# Finding the pressure at which CoNi2Cu2 (R3m) has the desired volume per atom

For CoNi2Cu2 (R3m), the pressure is sought at which the volume per atom equals 10.251 Å³ to within 0.030 Å³. The calculations use PBEsol in the unnamed code. Runs can be carried out at the following settings only: 0, 5, 10 and 15 GPa.

Starting at 0 GPa, the result is 10.712 Å³.

As pressure lowers the volume per atom, and the present result is too high, the setting 5 GPa lies on the appropriate side. Its run gives 10.467 Å³.

Drawing a straight line through the last two results places the target at about 9.4 GPa. The run is made at 10 GPa, the nearest setting, and gives 10.250 Å³.

The result lies within the tolerance of the target value, so the search is complete after three runs.